Search for a specified minimum direct gap in crystals of space group P3m1 that contain sulfur

The aim is to find, among 11 crystals of space group P3m1 that contain sulfur, one whose minimum direct gap equals 0.941 eV within 0.040 eV. Candidates are calculated one at a time with PBE+D3, using VASP.

Values of formation energy for all candidates, known from earlier calculations, are collected in the table below.

```json
[
  {"candidate": "Al4TeSe2S", "formation energy (eV/atom)": -0.6370},
  {"candidate": "Ga4TeSe2S", "formation energy (eV/atom)": -0.5335},
  {"candidate": "In4TeSe2S", "formation energy (eV/atom)": -0.4786},
  {"candidate": "Ga4TeSeS2", "formation energy (eV/atom)": -0.5508},
  {"candidate": "Al4TeSeS2", "formation energy (eV/atom)": -0.6789},
  {"candidate": "Zn2SeS", "formation energy (eV/atom)": -0.7753},
  {"candidate": "Mg3Cd3Se5S", "formation energy (eV/atom)": -0.9605},
  {"candidate": "In4Se3S", "formation energy (eV/atom)": -0.5453},
  {"candidate": "Cd3Sn3Se5S", "formation energy (eV/atom)": -0.4115},
  {"candidate": "In4TeSeS2", "formation energy (eV/atom)": -0.4881},
  {"candidate": "Be3Cd3Se5S", "formation energy (eV/atom)": -0.6148}
]
```

The choice of candidates follows a trend from earlier results for crystals of space group P3m1 that contain sulfur: a higher formation energy mostly comes with a smaller minimum direct gap.

We start with Al4TeSeS2, which gives 1.220 eV. To lower the result, we select Be3Cd3Se5S, with a higher formation energy of -0.6148 eV/atom. Its value is 0.962 eV. This crystal meets the target, and no further candidates are examined.